**Minimum direct gap among crystals that contain lead**

We look for a minimum direct gap of 1.114 eV, within 0.100 eV, among 12 crystals that contain lead. Each candidate gets its own G0W0@HSE06 calculation in VASP 6.6.1. These calculations start from structures already relaxed with r2SCAN.

For guidance, here is the known mean atomic mass of each candidate:

| candidate | mean atomic mass (u) |
|---|---|
| HfSnPb2O6 (P4/mmm) | 80.8 |
| ZrPbN2 (R-3m) | 81.6 |
| Pb3Te2Se (P-3m1) | 159.3 |
| MgSnPbS3 (P3m1) | 74.4 |
| PbCl2 (Pnma) | 92.7 |
| Sn2PbTe3 (P-3m1) | 137.9 |
| MgSnPbTe3 (P3m1) | 122.2 |
| Pb3Te2Se (I4/mmm) | 159.3 |
| TaAlPb2O6 (P4/mmm) | 71.8 |
| ZnPbO3 (R-3) | 64.1 |
| ZrSnPb2O6 (P4/mmm) | 72.0 |
| MgSnPbSe3 (P3m1) | 97.9 |

The choice is guided by earlier results. For crystals that contain lead, a higher mean atomic mass mostly means a smaller minimum direct gap.

1. The search begins with HfSnPb2O6. The result is 3.653 eV.
2. The result is above the target, so we pick a crystal with a higher mean atomic mass. This is Sn2PbTe3, with 137.9 u. It yields 0.600 eV.
3. The last two results, joined by a straight line, suggest a mean atomic mass of about 128.3 u. Next is MgSnPbTe3, whose mean atomic mass of 122.2 u comes nearest. It gives 1.057 eV.

The result matches the target within the tolerance. The search ends with this crystal after three runs.